The question was which of these 9 crystals of space group P3m1 that contain oxygen reaches a band gap of 1.17 eV, give or take 0.10 eV. I worked through them one by one with PBE+D3(BJ) in VASP.

Earlier calculations give the formation energy for each candidate, as follows:

| candidate | formation energy (eV/atom) |
|---|---|
| InAuO2 | -0.4405 |
| ScGaO3 | -2.6548 |
| ScInO3 | -2.4118 |
| Ta2SeO3 | -1.8263 |
| AlBiO3 | -1.7832 |
| GaAuO2 | -0.6942 |
| YAlO3 | -3.0927 |
| YScO3 | -3.5669 |
| AlAuO2 | -1.3428 |

For crystals of space group P3m1 that contain oxygen, previous results suggest that a higher formation energy tends to mean a smaller band gap, and I picked candidates accordingly. The first candidate was AlAuO2. Its band gap is 0.00 eV. That was too low. I tried ScInO3 next, with a formation energy of -2.4118 eV/atom, which is lower, and found 1.17 eV. So this one fits, and I did not need to look further.